A worked search: band gap across crystals that contain zinc

Among 11 crystals that contain zinc, we look for a band gap of 2.46 eV. Anything within 0.10 eV will do. The band gap comes from r2SCAN+D3(BJ)-ATM calculations in the unnamed plane-wave code, done for one candidate after another. The structures used here were not relaxed with the same method. They had been relaxed with PBE first. Each candidate's mean atomic mass is known in advance. The table gives it:

| candidate | mean atomic mass (u) |
|---|---|
| MgZn5Al3GaO12 (Cm) | 31.5 |
| Mg6ZnO7 (R-3m) | 23.1 |
| Mg2Zn3SnSe3S3 (P31m) | 58.0 |
| Mg2ZnCdTe4 (Pm) | 92.1 |
| MgZnO2 (P-4m2) | 30.4 |
| Zn2Hg3Te3Se2 (R3m) | 127.3 |
| Mg5ZnAl3GaO12 (Cm) | 24.1 |
| MgZn3Cd2O6 (C2) | 45.1 |
| Mg6ZnSe7 (R-3m) | 54.6 |
| Mg3Zn3Al3GaO12 (Cm) | 27.8 |
| Mg6ZnS7 (R-3m) | 31.1 |

Among crystals that contain zinc, a higher mean atomic mass mostly goes with a smaller band gap. This guides our choice.

Our first calculation is for Mg6ZnSe7. It gives 1.54 eV. To bring the value up, the next candidate has a lower mean atomic mass: MgZnO2 (30.4 u). The result is 2.41 eV. This crystal meets the target, 2.46 eV, and we stop after two runs.